Calculations with PET-OMat-S in UPET 0.3.1 were used to determine the biaxial strain in the (001) plane for which MgHgS2 (P-4m2) reaches a mean nearest-neighbour distance of 2.5061 Å, within 0.0010 Å. Calculations are available only at -2, -1, 0, +1 and +2 %, so the answer is limited to these settings.

We started at -1 %, which gives 2.4963 Å. Given that stretching a crystal usually moves its atoms apart, a value that is too low points toward +1 %, and the run there gave 2.5065 Å.

That is close enough to the target, 2.5061 Å, and the search stops here after two runs. Between the runs, an interpolation places the exact value of 2.5061 Å at roughly +0.92 %.